**Searching crystals that contain phosphorus for a target longitudinal speed of sound**

We search 8 crystals that contain phosphorus for a longitudinal speed of sound of 4.1 km/s, with a tolerance of 0.1 km/s, calculating one candidate at a time with PBE in VASP. Earlier calculations have already provided the mean nearest-neighbour distance for all the candidates, which are listed here.

| candidate | mean nearest-neighbour distance (Å) |
|---|---|
| In3SbP2 (I-4m2) | 2.6507 |
| Ga5As2P3 (R3m) | 2.4072 |
| Ga2In2AsP3 (Cmm2) | 2.4659 |
| FeP2 (Pnnm) | 2.2413 |
| AlGa2P2N (Cm) | 2.0973 |
| GaBP2 (R3m) | 2.0835 |
| Be6BiAsP2 (Fmm2) | 2.2642 |
| AlGaSbP (P3m1) | 2.4853 |

For crystals that contain phosphorus, previous calculations suggest that as the mean nearest-neighbour distance rises, the longitudinal speed of sound tends to fall. We choose the next candidate on that basis.

The search begins with AlGaSbP, for which the result is 5.1 km/s. Too high. A larger mean nearest-neighbour distance should help, so In3SbP2 is next, with a mean nearest-neighbour distance of 2.6507 Å. It gives 4.1 km/s. As this falls within the tolerance, the search ends with this crystal, after two runs in total.